We want the pressure that brings the static permittivity of SbI3 (R-3) to 19.20. A deviation of up to 0.30 is accepted. The runs use PBE+D3(BJ), in VASP. Bear in mind that the runs are limited to 0, 2, 4 and 8 GPa.

We start at 2 GPa. The result is 18.01. The value is below the target. To find out which way to move, we add a run at 0 GPa. This gives 16.10.

From the last two runs, a linear estimate gives roughly 3.2 GPa. The closest setting we can use is 4 GPa. There the value is 19.33. The target is met, so the search finishes.